We search 8 films that contain gallium for a surface energy of 0.484 J/m², with a tolerance of 0.070 J/m², calculating one candidate at a time with r2SCAN in the unnamed plane-wave code. From previous calculations we already know the mean nearest-neighbour distance of each candidate. These values are collected in the following table.

```
candidate,crystal structure,film,mean nearest-neighbour distance (Å)
Al2GaInSbAs3(010),Cm,6.2 Å,2.489
Ga4CdBi4S(010),R3m,6.6 Å,2.630
LiGaAu(110),half-Heusler,19.1 Å,2.574
Al4GaSb5(11-20),R3m,4.3 Å,2.610
ScAlGaN3(11-20),P3m1,4.8 Å,1.881
Li3Al2GaO6(010),C2/m,8.5 Å,1.881
Al2GaInN4(100),I-4,6.8 Å,1.860
Y2ScGaN4(010),Cm,6.5 Å,2.014
```

Among films that contain gallium, a larger mean nearest-neighbour distance has mostly gone with a lower surface energy in earlier results. This helps us decide which candidate to try.

1. First, Al2GaInN4(100) is calculated, giving a surface energy of 2.883 J/m².
2. This is too high, so the next candidate should have a larger mean nearest-neighbour distance: Ga4CdBi4S(010), with 2.630 Å. It gives 0.378 J/m².
3. A straight line through the last two results puts the target at a mean nearest-neighbour distance of about 2.597 Å. Of the remaining candidates, Al4GaSb5(11-20) comes nearest (2.610 Å), and it gives 0.518 J/m².

This crystal meets the requirement, so no further candidates need to be checked.